The aim was a mean nearest-neighbour distance of 1.921 Å for ThCr2B6 (Immm), with a tolerance of 0.001 Å, reached by varying the strain along [001] under uniaxial stress. All runs were done in the unnamed plane-wave code at the PBEsol level. Runs were available for -3, -2, -1 and 0 %, and only for these.

Starting at -2 %, the calculation returned 1.930 Å. -3 % was run next and gave 1.921 Å. It lay on the side indicated by physics, since stretching a crystal usually moves its atoms apart and the value so far had been too high. Since this met the target within the tolerance, the search was complete after two runs.